Target: uniaxial stress of 0.6 GPa for Al2Ge4O11 (P-1), within 0.1 GPa. Setting to vary: strain along [010] under uniaxial stress. Calculations with PET-OMat-S+D3(BJ) in UPET. We can compute at -1, -0.5, +0.5 and +1 % and at no other settings.

First calculation at −0.5 % gives −0.5 GPa.
Value too low at this point. More stretching needs more tensile stress, so we try +1 % next. The run gives 1.1 GPa.
A line through the last two points hits the target near +0.53 %. Closest option is +0.5 %. Got 0.6 GPa.
The result is within the tolerance. The search is finished after three runs.